### Which of the crystals of space group I-4 that contain nitrogen has the wanted volume per atom?

Using PET-OMAD-S in UPET, we search 12 crystals of space group I-4 that contain nitrogen for one with a volume per atom of 12.1 Å³, allowing a deviation of 0.2 Å³. Candidates are calculated one at a time. For every candidate, the mean atomic mass is already known. It is given in the following table.

| candidate | mean atomic mass (u) |
|---|---|
| BNO4 | 14.80 |
| Si5GeN8 | 23.22 |
| Si5SnN8 | 26.51 |
| MgGa2GeN4 | 36.55 |
| GaInB2N4 | 32.77 |
| MgIn2GeN4 | 47.83 |
| Li3AgH8N4 | 12.05 |
| YAlGa2N4 | 38.92 |
| AlGaIn2N4 | 47.80 |
| Ca2TiGeN4 | 32.09 |
| GaInSb2N4 | 60.51 |
| Mg2SiSnN4 | 31.43 |

Earlier results for crystals of space group I-4 that contain nitrogen show that those with a higher mean atomic mass mostly have a larger volume per atom. We use this to guide the choice of the next candidate. The first candidate is AlGaIn2N4, with a volume per atom of 13.0 Å³. That is too high. Moving to a lower mean atomic mass, we take YAlGa2N4, whose mean atomic mass is 38.92 u. Its result is 12.5 Å³. The linear estimate from the last two results is a mean atomic mass of about 31.82 u. The closest remaining candidate is Ca2TiGeN4, with 32.09 u, and it yields 13.7 Å³. Against the rule of thumb, Ca2TiGeN4 took us further from the target. The mean atomic mass is clearly not the only factor, so the search continues. Since the result is above the target, we look for a lower mean atomic mass. Si5GeN8, at 23.22 u, gives 9.9 Å³. Drawing a straight line through the previous two points, the target should be near a mean atomic mass of 28.36 u. The nearest remaining candidate is Si5SnN8, at 26.51 u, which gives 10.5 Å³. Since the result is below the target, we look for a higher mean atomic mass. Mg2SiSnN4, at 31.43 u, gives 12.2 Å³. With a result this close to 12.1 Å³, this crystal is the answer, found after six runs.